## Biaxial strain in the (0001) plane as a means of setting the strain normal to the plane of CdIr4 (R-3m)

We seek the biaxial strain in the (0001) plane at which the strain normal to the plane of CdIr4 (R-3m) equals -0.92 % to within 0.10 %. The calculations use vdW-DF as implemented in SIESTA 5.4.2. Runs are limited to -1.5, -0.75, +0.75 and +1.5 %, and no intermediate settings are available.

We begin at -1.5 %, which gives 0.97 %.

So far the value is too high. It is known that a crystal that is stretched in a plane usually gets thinner across it. The search therefore moves to -0.75 %, which gives 0.47 %.

Drawing a straight line through the two most recent points gives about +1.33 % for the target. The closest setting we can use is +1.5 %, and it yields -0.94 %.

This lies within the tolerance, and the search is complete after three runs in total.